Selection among point defects in crystals that contain platinum by substitution energy

This entry searches 13 point defects in crystals that contain platinum for a substitution energy of 0.381 eV. A deviation of 0.050 eV is accepted. Each candidate is calculated in turn with PBEsol in VASP 6.6.1. The change in volume per atom of every candidate is known from earlier calculations. It is listed below.

| candidate | crystal structure | defect | change in volume (%) |
|---|---|---|---|
| Al6CuPt | P4/mmm | Ga-doped, cell of 32 atoms | 0.14 |
| Ca6PtO8 | Fm-3m | F-doped, cell of 60 atoms | 0.09 |
| PtSn | NiAs type | Ga-doped, cell of 32 atoms | 0.80 |
| PtRu | R-3m | Co-doped, +1% biaxial strain in the (0001) plane, cell of 32 atoms | -0.28 |
| PtTeSe | P3m1 | P-doped, cell of 27 atoms | -1.46 |
| Al3CuPt | P3m1 | Ni-doped, cell of 30 atoms | -0.71 |
| Zn2AuPtGe2 | R3m | Si-doped, cell of 24 atoms | -0.77 |
| GdYPt2Bi2 | R3m | Lu-doped, cell of 24 atoms | -0.46 |
| PdPtSi | C2/m | Au-doped, cell of 24 atoms | 1.07 |
| NiPtIr2Si4 | Pm | Ru-doped, cell of 32 atoms | -0.26 |
| NiPt4Mo2Si5 | Pm | Sb-doped, cell of 24 atoms | 2.38 |
| PtIrMo6 | Pm-3 | Au-doped, cell of 32 atoms | 0.40 |
| In2Pt8As | P4/mmm | Pb-doped, cell of 44 atoms | 0.52 |

For point defects in crystals that contain platinum, the change in volume per atom and the substitution energy tend to rise together. A larger change in volume per atom usually means a higher substitution energy. The search uses this pattern. Candidate one is Au-doped PtIrMo6. The calculated value is 0.824 eV. This is above the target. The next candidate should have a smaller change in volume per atom. The choice is Ru-doped NiPtIr2Si4 (-0.26 %), which gives 0.398 eV. With this result the search is complete after two runs. This crystal is the answer.